In this example, the biaxial strain in its plane is sought at which the film height of CdO (single layer) reaches 0.0 Å, within 0.1 Å. The question is answered by calculations with PBE+D3(BJ) in SIESTA. For this question, the settings at which runs can be carried out are -2.4, -1.2, 0 and +2.4 %, and no others.

The search is started at 0 %, where 0.7 Å is obtained.

This value is too high. From a single run it cannot be told in which direction to go, so a second run is made at +2.4 %. It gives 0.0 Å. The target is therefore met within the tolerance, and the search ends here after two runs.